### Finding the biaxial strain in the (0001) plane that gives ScIn3O6 (R3) the wanted minimum direct gap

Using PBE in SIESTA, we look for the biaxial strain in the (0001) plane at which the minimum direct gap of ScIn3O6 (R3) equals 1.858 eV to within 0.010 eV. Keep in mind that calculations are available only at -0.8, 0, +0.8 and +1.6 %, so the answer has to be one of these settings.

We start at 0 % and obtain 1.944 eV. The value is above the target. With only one point we cannot yet tell the direction, so we try -0.8 %, which gives 1.991 eV.

A straight line through the last two runs reaches the target at about +1.46 %. The nearest available setting is +1.6 %, which gives 1.820 eV. From the last two runs, a linear estimate gives roughly +1.07 %. The closest available choice is +0.8 %, where we find 1.887 eV. There is no setting that works. The target of 1.858 eV falls between the results of the neighbouring settings +0.8 % and +1.6 %, and neither result is close enough. We take +0.8 %, the closer of the two, which gives 1.887 eV. Connecting the two results with a straight line, the target is reached at about +1.15 %.